Which of 13 crystals of space group Cm has an effective hole mass of 0.65 mₑ, within 0.08 mₑ? The effective hole mass is calculated with PBE in SIESTA 5.4.2, one candidate at a time. Earlier calculations give the band gap of each candidate, listed in the table below.

```
candidate,band gap (eV)
Zn6SnTe6Se,0.4
K2BrClO6,3.6
ScGa2In3N6,0.7
Zn3Cd5Te8,0.7
Cs2BrClO6,3.7
Mg3ZnCd2Se3S3,1.7
Bi2Sb2PClO4,0.8
GaInBP3,0.3
YSc5InN7,0.5
Mg7ZnTeSeS6,1.6
Rb2BrClO6,3.6
Al5SbAs3P3,0.4
Sc3GaInN5,1.5
```

To pick the next candidate, we use a trend seen in earlier results for crystals of space group Cm: a larger band gap mostly comes with a larger effective hole mass. Starting with YSc5InN7, the result is 0.46 mₑ. Since the result is too low, we pick a crystal with a larger band gap, namely Bi2Sb2PClO4 (0.8 eV), and get 0.60 mₑ. Since the result lies within the tolerance, the search is over and this crystal is the one sought.